Search over biaxial strain in the (0001) plane for a prescribed in-plane stress of SnPb4Se5 (R-3m)

Using VASP with PBEsol, we determined which biaxial strain in the (0001) plane brings the in-plane stress of SnPb4Se5 (R-3m) to 0.4 GPa, allowing a deviation of 0.1 GPa. Runs are available at -1, -0.5, +0.5 and +1 % and at no other settings.

We began at +1 %, which yields 0.7 GPa.
Because more stretching needs more tensile stress, a result that is too high points towards −0.5 %. The calculation at that setting gives −0.4 GPa.
A straight line through the last two runs reaches the target at about +0.59 %. The nearest available setting is +0.5 %, which gives 0.4 GPa.
With the target of 0.4 GPa now matched within the tolerance, the search ends after three runs.